Search log for GaInO3 (R32): which strain along [0001] under uniaxial stress gives a density of 6.757 g/cm³, with a tolerance of 0.005 g/cm³? Each point is a MACE-MPA-0+D3(BJ) calculation in MACE. Runs can be done at -1.5, -0.75, 0, +0.75 and +1.5 % only.

Run 1, at 0 %, comes out at 6.804 g/cm³. Result too high at this point. It is known that stretching a crystal usually lowers its density. Following that, +1.5 % was tried and gave 6.754 g/cm³. Close enough to 6.757 g/cm³. Done after two runs. Between the runs, interpolation places the exact target of 6.757 g/cm³ at about +1.410 %.